# Biaxial strain in the (111) plane as a control on the density of YN (rock salt)

This search targets a density of 6.017 g/cm³, within 0.007 g/cm³, for YN (rock salt). The variable is the biaxial strain in the (111) plane, and PBEsol calculations in Quantum ESPRESSO supply each value. Only the settings -1.5, -1, -0.5 and 0 % enter the calculations, so the answer must come from among them.

At 0 %, the first calculation yields 5.971 g/cm³. The value so far is too low. Since stretching a crystal usually lowers its density, the search moves to -1 %, which gives 6.061 g/cm³. Drawing a straight line through the two latest results puts the target near -0.51 %. At -0.5 %, the closest setting on offer, the result is 6.016 g/cm³. With this result inside the tolerance, the search concludes.